The question is at which biaxial strain in the (100) plane the volume per atom of MnFe2Ni3 (Pmmm) reaches 10.207 Å³, within 0.030 Å³. Calculations with PBEsol in VASP provide the answer. Only the settings -3.6, -2.4, -1.2 and 0 % can be examined, as the runs are restricted to these values.

The value obtained at -1.2 %, the starting point, is 10.520 Å³. It is known that stretching a crystal usually gives it more volume. As the result so far was too high, the search continued with -2.4 %, yielding 10.352 Å³. A linear estimate based on the two most recent runs places the target near -3.4 %, so the next calculation is made at -3.6 %, the closest available setting. It yields 10.198 Å³. This is close enough to the target of 10.207 Å³, and the search ended after three runs.